Search over the pressure for a target density of Cd4SiSnO8 (P2/m)

The question was at which pressure Cd4SiSnO8 (P2/m) would have a density of 7.41 g/cm³, to within 0.01 g/cm³. Calculations with r2SCAN in VASP 6.6.1 were used to answer it. Runs were possible only at the settings 0, 1.5, 3, 4.5 and 6 GPa, so the calculations were limited to these values.

I started at 0 GPa, which gave 7.22 g/cm³. At this point the value was too low. From physics, pressure raises the density. Following this, 1.5 GPa was run next and gave 7.28 g/cm³. The last two runs, joined by a straight line, pointed to about 4.7 GPa. Since the nearest available setting was 4.5 GPa, the run was made there. It gave 7.41 g/cm³. The result was within the tolerance, and the search ended here after three runs.